The mean nearest-neighbour distance of GaN (wurtzite) is to be brought to 1.9339 Å, within 0.0009 Å, by choosing the strain along [0001] under uniaxial stress. The calculations use SIESTA 5.4.2 with LDA. Calculations can be done at -3, -2, -1 and 0 % and at no other setting.

A first calculation at 0 % yields 1.9360 Å.

It is known that stretching a crystal usually moves its atoms apart. With the current value too high, the search continues at -2 %, which yields 1.9257 Å.

Since the target falls between the results at -2 % and 0 %, a run at -1 %, which lies between the two, comes next and gives 1.9334 Å.

The result lies close enough to 1.9339 Å, so the search stops after three runs.